We want to find the share of Ba replaced by Sr at which Ba3PbO (Pm-3m) has a formation energy of -1.403 eV/atom, to within 0.006 eV/atom. The calculations are done with MACE-MPA-0 in MACE 0.3.16. Each run must use one of the settings 0, 33.3, 66.7 and 100 %. Other settings are not available.

We start at 66.7 % and obtain -1.462 eV/atom. This is too low, and one point alone does not tell us which way to move. The second run, at 0 %, gives -1.404 eV/atom. The target is reached within the tolerance after two runs, and the search is complete.